Among 13 crystals of space group P4/mmm that contain nitrogen, the aim is to find one whose formation energy is −1.2464 eV/atom, within 0.0600 eV/atom. Each candidate is calculated in turn with MACE-MPA-0 using MACE. Earlier calculations give the mean nearest-neighbour distance of each candidate, as listed below.

| candidate | mean nearest-neighbour distance (Å) |
|---|---|
| V2CN | 2.0647 |
| Cr6IrRuN2 | 2.0465 |
| MgCo2CuN | 2.0406 |
| LuTiN2 | 2.2419 |
| GaAlN2 | 2.0824 |
| VCrCN | 2.0288 |
| V8CN | 2.1284 |
| TaNbCN | 2.2183 |
| Ca3GaN3 | 2.1097 |
| TiCrN2 | 2.0535 |
| Co2Cu2N | 2.0317 |
| La2PN | 2.8470 |
| ScInN2 | 2.3031 |

Earlier results for crystals of space group P4/mmm that contain nitrogen show that those with a larger mean nearest-neighbour distance mostly have a lower formation energy. This guides the choice of the next candidate.

The first candidate is MgCo2CuN, with a formation energy of 0.2016 eV/atom. Too high, so La2PN is tried next, with a larger mean nearest-neighbour distance of 2.8470 Å. Its result is −1.2184 eV/atom. With this result the target is met, and the search among the crystals is complete.